Selection of a crystal by mean nearest-neighbour distance from crystals that contain titanium

Target: a mean nearest-neighbour distance of 2.704 Å, within 0.030 Å, among 9 crystals that contain titanium. Each candidate is calculated in turn with r2SCAN in the unnamed plane-wave code.

Known values of the mean atomic mass for the candidates:

```
candidate	structure	mean atomic mass (u)
CaMgTi2P4	P4/mmm	35.50
Ti2Al2Cu2PtIr	P-4m2	83.01
Ti4NiRh5	P4/mmm	76.47
ZrTiPb2O6	Pmm2	64.95
TiSi2O6	C2	22.23
Ti2SiC	Pmc2_1	33.96
TiTa	P3m1	114.41
Zr2TiZn3N6	P31m	42.54
TiGa2Ag	P-6m2	73.80
```

For crystals that contain titanium, earlier results show mean atomic masses and mean nearest-neighbour distances rising together in most cases, and the choice of candidates follows this.

The mean nearest-neighbour distance of ZrTiPb2O6, the first candidate, comes out as 2.032 Å. The result is too low. Next is TiTa, whose mean atomic mass is higher (114.41 u), giving 2.896 Å. Since the value exceeds the target, Ti2Al2Cu2PtIr follows, with a lower mean atomic mass (83.01 u) and a result of 2.627 Å. After three runs, the search ends without a match. The results so far and the rule guiding the search place the wanted mean atomic mass between 83.01 u and 114.41 u, and no untried candidate falls in that range. The closest result was that of Ti2Al2Cu2PtIr, at 2.627 Å.